Finding the biaxial strain in the (110) plane that gives CsCl (CsCl type) a chosen volume per atom

For CsCl (CsCl type), we searched for the biaxial strain in the (110) plane at which the volume per atom equals 37.9 Å³ to within 0.1 Å³, using PBE as implemented in VASP. The setting can take only the values -0.75, 0, +0.75 and +1.5 %, and no other values were available for the calculations.

At 0 %, the first calculation yields 37.2 Å³. At this point the value is too low. It is known that stretching a crystal usually gives it more volume. Following this, we chose +0.75 %, which gives 37.5 Å³. Fitting a straight line to the last two points gives an estimate of about +1.75 %. The next run is at the nearest available setting, +1.5 %, and gives 37.9 Å³. That result lies within the tolerance, so the search stops after three runs.